To find which of 10 crystals that contain lanthanum reaches a phonon-limited resistivity at 300 K of 24.6 μΩ cm within 2.0 μΩ cm, the phonon-limited resistivity at 300 K is calculated for one candidate after another with r2SCAN in the unnamed plane-wave code.

The Drude plasma energy of each candidate is known from previous calculations:

| candidate | structure | Drude plasma energy (eV) |
|---|---|---|
| La2AlSi | Amm2 | 2.8 |
| La3InO | Pm-3m | 3.8 |
| LaZrN2 | R-3m | 5.4 |
| La3ZrO | Pm-3m | 3.8 |
| LaMg3 | Fm-3m | 4.1 |
| LaSe | rock salt | 5.5 |
| La3ScO | Pm-3m | 4.2 |
| LaIn3 | Cu3Au type | 6.0 |
| La2SiGe | Amm2 | 3.1 |
| LaAlSi | P-6m2 | 2.4 |

The choice follows a trend seen in earlier results for crystals that contain lanthanum: where the Drude plasma energy is higher, the phonon-limited resistivity at 300 K is mostly lower.

For La2AlSi, the first candidate, the phonon-limited resistivity at 300 K comes out as 85.6 μΩ cm. Too high. The next choice is LaIn3, whose Drude plasma energy is higher at 6.0 eV. It yields 17.6 μΩ cm. From the last two points, a linear estimate points to a Drude plasma energy of roughly 5.7 eV. LaSe, with 5.5 eV, is the nearest candidate left. Its result is 23.6 μΩ cm. It matches the target of 24.6 μΩ cm. Search complete after three runs.